We look for the strain along [001] under uniaxial stress that brings the volume per atom of TaW3Se6S2 (Pm) to 19.32 Å³. A deviation of 0.03 Å³ is allowed. The method is PBE+D3(BJ), in GPAW. Runs are possible only at -1.5, -0.75, 0, +0.75 and +1.5 %.

We begin at +1.5 % and get 19.73 Å³. The current value is too high. Physics tells us that stretching a crystal usually gives it more volume. This points to 0 %, which gives 19.46 Å³.

The last two runs give a straight line. It reaches the target at about -0.78 %. We run at -0.75 %, the nearest setting, and get 19.33 Å³. This is within the tolerance. The search ends.

The table below lists all runs in the order in which they were made.

```
strain (%)  volume per atom (Å³)
1.5                        19.73
0                          19.46
-0.75                      19.33
```